# Screening antimony-doped crystals for a chosen change in volume per atom

The target is a change in volume per atom of 2.6 %, within 0.4 %. The candidates are 10 antimony-doped crystals. Each is calculated in turn with PBEsol in VASP 6.6.1.

From earlier calculations we have the following distances to the site's neighbours.

\begin{tabular}{lrrr}
\hline
candidate & crystal structure & defect & mean distance to neighbours (Å) \\
\hline
Si3C & R3m & Sb-doped, cell of 28 atoms & 2.58 \\
ZnHgSeS & P3m1 & Sb-doped, cell of 36 atoms & 2.60 \\
GeSnS4 & I-4 & Sb-doped, cell of 30 atoms & 2.50 \\
HfSnS4 & P2\_1 & Sb-doped, cell of 24 atoms & 2.54 \\
Sn3TeSe2 & P-3m1 & Sb-doped, cell of 24 atoms & 3.04 \\
MgF2 & P4\_2/mnm & Sb-doped, −2.4\% biaxial strain in the (001) plane, cell of 24 atoms & 2.28 \\
Zn4GeSnO8 & F-43m & Sb-doped, cell of 28 atoms & 2.23 \\
WSiC2 & P6\_3mc & Sb-doped, cell of 32 atoms & 2.12 \\
Si3Sn & P3m1 & Sb-doped, cell of 36 atoms & 2.57 \\
MgZnSe2 & P3m1 & Sb-doped, cell of 36 atoms & 2.65 \\
\hline
\end{tabular}

The choice rests on earlier results for antimony-doped crystals. There, a larger distance to the site's neighbours mostly comes with a smaller change in volume per atom.

First candidate: Sb-doped MgZnSe2, with a change in volume per atom of 1.3 %. The result lies below the target. So we move to a smaller distance to the site's neighbours. Sb-doped Si3Sn, with 2.57 Å, gives 0.2 %. Sb-doped Si3Sn breaks the rule of thumb. Its result moved away from the target. The distance to the site's neighbours does not settle the matter alone. We keep searching. A smaller distance to the site's neighbours should bring the value up. So we try Sb-doped GeSnS4, at 2.50 Å. The result is 2.7 %. That is the crystal we wanted. The search took three runs.